The task is to find, among 11 crystals that contain lutetium, one with a degree of spin polarisation near the Fermi level of 19.33 %, give or take 2.00 %. Candidates are calculated one by one with PBE in GPAW.

For every candidate, the mean atomic mass is known in advance:

```
candidate                   mean atomic mass (u)
CeLuSn6 (P4/mmm)                             128
LuMnIn2Ni4 (R-3m)                             87
LuFeC2 (Amm2)                                 64
LuCo2 (cubic Laves)                           98
LuYCo4 (F-43m)                                83
LuFeTe3 (cubic perovskite)                   123
LuFe2B2 (I4/mmm)                              62
CsLuMn2O6 (P-6m2)                             51
LuCo4Ni (P-6m2)                               78
LuNi5 (P6/mmm)                                78
Lu2Al3Fe (R-3m)                               81
```

Previous results for crystals that contain lutetium suggest a useful rule: where the mean atomic mass is higher, the degree of spin polarisation near the Fermi level is mostly higher too. The search makes use of this. The first candidate is LuMnIn2Ni4, with a degree of spin polarisation near the Fermi level of 22.20 %. The last result is too high. Going to a lower mean atomic mass means LuYCo4, with 83 u, and its result is 67.44 %. LuYCo4 goes the wrong way, which shows that the mean atomic mass alone does not decide the outcome. The search continues. Since the value is above the target, a crystal with a lower mean atomic mass comes next. CsLuMn2O6, whose mean atomic mass is 51 u, yields 19.00 %. With that result, the search has found its crystal, after three runs.